We go through 11 crystals of three elements one at a time, computing the effective electron mass with PBE in VASP, until one lands within 0.080 mₑ of 1.385 mₑ. The structures come from an earlier relaxation with PBEsol, a different method from the one used here. For each candidate, the band gap is already known from earlier calculations. The table collects these values.

\begin{tabular}{lrr}
\hline
candidate & structure & band gap (eV) \\
\hline
Mg6SnO7 & R-3m & 0.49 \\
Y2ReO5 & P4/n & 0.86 \\
SrMgO4 & P2\_1/c & 2.77 \\
Ti2SeN2 & Cmc2\_1 & 0.87 \\
Lu2ZnS4 & spinel & 0.72 \\
Sc3In2N5 & C2/m & 1.42 \\
ScAlO3 & R3 & 4.45 \\
HgPb2S3 & P3m1 & 0.44 \\
Si5SnC6 & Cm & 0.89 \\
Ti2N2O & Cmc2\_1 & 2.14 \\
Zr5SiN8 & I-4 & 1.61 \\
\hline
\end{tabular}

For crystals of three elements, earlier results link a larger band gap to a larger effective electron mass in most cases. That guides which candidate comes next.

The calculation for Ti2N2O, our first pick, gives 0.932 mₑ. The result lies below the target. Next is SrMgO4, whose band gap is larger (2.77 eV), and it yields 1.192 mₑ. Too low. We pick ScAlO3 with a larger band gap of 4.45 eV and obtain 3.443 mₑ. The search ends with no match after three runs. Judging by the results and the guiding rule, the wanted band gap lies between 2.77 eV and 4.45 eV, but the untried candidates offer nothing there. The best result remains 1.192 mₑ for SrMgO4.